Which pressure gives TiCu (P4/nmm) a Fermi velocity of 3.79 ×10⁵ m/s, within 0.01 ×10⁵ m/s? Runs with PBE in CP2K are used to find it. Runs are available only at 0, 1.5, 3, 4.5 and 6 GPa.

The search starts at 6 GPa. The result is 3.86 ×10⁵ m/s. The starting setting was the most extreme one available. Its value exceeded the target. Settings on the far side do not exist, so the search moved the other way. With 3 GPa, the value is 3.79 ×10⁵ m/s. The search finished after two runs. The last result is within the tolerance.